Out of 12 crystals that contain tellurium, which has a formation energy of −0.54 eV/atom, within 0.02 eV/atom? I computed candidates one after another with PBE in VASP 6.6.1. The table gives the mean atomic mass, known beforehand for all candidates.

| candidate | mean atomic mass (u) |
|---|---|
| CdTe (NiAs type) | 120 |
| Zn5Te2SeS2 (C222) | 73 |
| Cd8Te3Se3S2 (Pm) | 99 |
| CdSn3Te4 (Pm-3m) | 122 |
| Zn3TeSeS (Cm) | 72 |
| Cd2TeSe (P-6m2) | 108 |
| CrCdTe2 (R3m) | 105 |
| Zn3CdTe4 (P3m1) | 102 |
| Cd4TeSeS2 (P3m1) | 90 |
| InSbTe2Se (Imm2) | 114 |
| Hg5Te3Se2 (I-4m2) | 154 |
| CdPbTe2 (Pmn2_1) | 144 |

Going by past results for crystals that contain tellurium, those with a higher mean atomic mass mostly show a higher formation energy, and the candidate is chosen accordingly. I started with InSbTe2Se. Its formation energy comes out as −0.11 eV/atom. Since the value is too high, the next candidate is Zn5Te2SeS2, whose mean atomic mass is lower (73 u). Result: −0.61 eV/atom. Fell short. Next, Cd4TeSeS2, whose mean atomic mass is higher at 90 u, gives −0.56 eV/atom. So this one matches −0.54 eV/atom, and the search ends here.